## Target mean nearest-neighbour distance of Y3NbO7 (Cmcm) and the corresponding biaxial strain in the (001) plane

For Y3NbO7 (Cmcm), the biaxial strain in the (001) plane that brings the mean nearest-neighbour distance to 2.089 Å within 0.001 Å was sought through calculations with PBEsol in the unnamed code. Only the values 0, +0.8, +1.6 and +2.4 % can be sampled in the calculations.

At 0 %, the first calculation yielded 2.077 Å.

Because stretching a crystal usually moves its atoms apart, a value that is too low indicates on which side the next setting should lie. Accordingly, +1.6 % was tried, with a result of 2.090 Å. This result is within the tolerance, so the search was concluded.